### Identifying a crystal of suitable minimum optical phonon frequency among crystals of space group R3m

To find a minimum optical phonon frequency of 116 cm⁻¹ within 5 cm⁻¹ among 16 crystals of space group R3m, the candidates are calculated one by one with PET-OMAD-S in UPET 0.3.1. Earlier calculations provide the bulk modulus for all candidates. These values are collected below.

| candidate | bulk modulus (GPa) |
|---|---|
| B5Sb2P3 | 134.46 |
| CuGePS | 84.66 |
| Si4GeCN8 | 211.02 |
| AlInAs2 | 59.60 |
| YScN2 | 126.30 |
| Si2Ge2Sn | 64.79 |
| Cd4HgRh2Si | 72.50 |
| GaB4P2N3 | 206.42 |
| Zn3Cd2TeS4 | 60.36 |
| YSc2Ga2N5 | 194.06 |
| Si4GePbN8 | 241.27 |
| InCdAsS | 55.75 |
| TaNbVC2 | 230.47 |
| NbVPC | 212.00 |
| Ti3Ta2Nb2N7 | 284.58 |
| AlCuAg | 114.47 |

For crystals of space group R3m, earlier results indicate that the bulk modulus and the minimum optical phonon frequency mostly rise together: a higher bulk modulus tends to accompany a higher minimum optical phonon frequency. The choice of candidates follows this.

1. For NbVPC, the first candidate, the calculation gives 208 cm⁻¹.
2. This result is too high, so the next candidate has a lower bulk modulus: Cd4HgRh2Si, with 72.50 GPa. It gives 40 cm⁻¹.
3. A linear estimate from the last two results puts the target near a bulk modulus of 135.61 GPa. The nearest remaining candidate is B5Sb2P3 (134.46 GPa), which yields 70 cm⁻¹.
4. To raise the value, the next candidate is GaB4P2N3, with a higher bulk modulus of 206.42 GPa. Its result is 115 cm⁻¹.

The crystal therefore meets the requirement, and no further candidate is examined.